Shortest interatomic distance of TiC (rock salt) and the isotropic strain required for a given value

At what isotropic strain does the shortest interatomic distance of TiC (rock salt) reach 2.195 Å, within 0.001 Å? Calculations with PBE in the unnamed code are used to answer this. The settings open to calculation are restricted to -5.76, -1.24, 0, +1.33, +1.45 and +5.04 %.

The initial run is made at 0 % and gives 2.166 Å. The value so far is too low. Since stretching the lattice lengthens the bonds, the next setting is +5.04 %, which gives 2.276 Å. The straight line through the two most recent results meets the target at about +1.33 %. The nearest possible setting is +1.33 %, and it gives 2.195 Å. This falls within the tolerance of the target, so the search ends.